We want the strain along [0001] under uniaxial stress at which the mean nearest-neighbour distance of W4MoN5 (P-6m2) reaches 2.177 Å, within 0.001 Å. PBEsol calculations in VASP answer this. We restrict the search to the settings we can compute, which are 0, +1, +2 and +3 %.

At +3 % the calculation gives 2.186 Å. Physics points the way here: stretching a crystal usually moves its atoms apart. With the value too high, we pick +2 %. The result is 2.181 Å. A straight line through the last two runs reaches the target at about +1.2 %. The nearest available setting is +1 %. It gives 2.177 Å. We are within the tolerance now, and the search stops after three runs.